Calculations with r2SCAN (VASP) are used to find the biaxial strain in the (0001) plane that brings the minimum direct gap of Sc3GaO6 (R3) to 5.00 eV, within 0.01 eV. Calculations are available only at the following settings: -0.5, 0, +0.5 and +1 %.

The search starts at 0 %, giving 4.97 eV.

Too low. To determine the trend, a second run is made at +0.5 %, yielding 4.94 eV.

A straight line through the last two runs reaches the target at about -0.50 %. The nearest available setting, -0.5 %, gives 5.00 eV.

This agrees with the target within the tolerance. The search ends after three runs.